**Tuning the lattice parameter a of In2TeC (R3m) by share of In replaced by Zn**

Calculations with SevenNet-l3i5 in SevenNet are used to find at which share of In replaced by Zn the lattice parameter a of In2TeC (R3m) equals 3.924 Å, within 0.004 Å. Calculations are available only at 0, 7.14, 12.5 and 25 %.

A first run at 7.14 % yields 3.935 Å.

That is too high. To find out which way the value moves, a second run is made at 12.5 %, and it gives 3.914 Å.

Since 7.14 % and 12.5 % are neighbouring settings whose results bracket the target of 3.924 Å, and neither is within the tolerance, no setting fits. The best available is 12.5 %, giving 3.914 Å. Joining the two results by a straight line suggests about 9.9 %.